A crystal with a set elastic constant C11, chosen from crystals that contain platinum

One candidate at a time, r2SCAN calculations in GPAW give the elastic constant C11 of 12 crystals that contain platinum, with the aim of reaching 309.07 GPa within 10.00 GPa. For each candidate, the formation energy is already known from earlier calculations and is given below.

```
candidate,structure,formation energy (eV/atom)
K2PtCl6,Fm-3m,-1.4563
CoPt3,Cu3Au type,-0.1415
PtS,P4_2/mmc,-0.5652
HfPtSi,half-Heusler,-1.0993
PtS,rock salt,-0.0694
LiMgPtSn,F-43m,-0.6999
Nb3Pt,Pm-3n,-0.4486
MnPt3,Cu3Au type,-0.4909
Cs2PtI6,Fm-3m,-1.1383
PtSn2,fluorite,-0.4348
Al2Pt,antifluorite,-0.9481
PtAs2,Pa-3,-0.5928
```

Since earlier results for crystals that contain platinum show a higher formation energy mostly going with a higher elastic constant C11, the formation energy is used to guide the choice.

1. The search starts with Nb3Pt, which gives an elastic constant C11 of 393.70 GPa.
2. This is too high, so a crystal with a lower formation energy is next: LiMgPtSn, whose formation energy is −0.6999 eV/atom. It gives 124.57 GPa.
3. A straight line through the last two results puts the target at a formation energy of about −0.5276 eV/atom. Of the candidates left, MnPt3 comes nearest (−0.4909 eV/atom), and it gives 307.77 GPa.

With this, the search has found the crystal it was looking for after three runs.